The task was to find which of 16 crystals that contain hafnium had a shear modulus of 90.4 GPa, within 4.0 GPa. The shear modulus was calculated with SevenNet-l3i5+D3(BJ) in SevenNet 0.13.0 for one candidate at a time.

Before the search, the mean nearest-neighbour distance of each candidate was collected from earlier calculations:

```
candidate     structure  mean nearest-neighbour distance (Å)
ZrHfSn2Se2S6       P3m1                               2.5876
ZrHfO4             Cmmm                               2.0938
HfSnSe3S           P3m1                               2.6532
HfTiBr8              P2                               2.4855
HfSi5C6            P3m1                               1.9042
ZrHfTiSnO8           P2                               2.0101
Ca4HfSn3O12         P-1                               2.1286
HfS2          CdI2 type                               2.5373
Hf2SiGeO8         I-4m2                               1.7641
HfSn2Se5S            Cm                               2.6517
HfSiC2           P6_3mc                               1.9669
ZrHfI4Cl4            P2                               2.5676
BaNaHfNbO6        F-43m                               2.1970
HfTi2Pb3O9           Cm                               2.0317
ZrHf3O8            C222                               2.0607
HfPtS4             P2/m                               2.4396
```

The choice was guided by earlier results for crystals that contain hafnium, in which a larger mean nearest-neighbour distance was mostly found together with a lower shear modulus. For the first candidate, HfSiC2, the shear modulus was 51.7 GPa. Since the result was below the target, I moved to a smaller mean nearest-neighbour distance and took Hf2SiGeO8 (1.7641 Å). This gave 94.0 GPa. This matched the target of 90.4 GPa, and the search was stopped.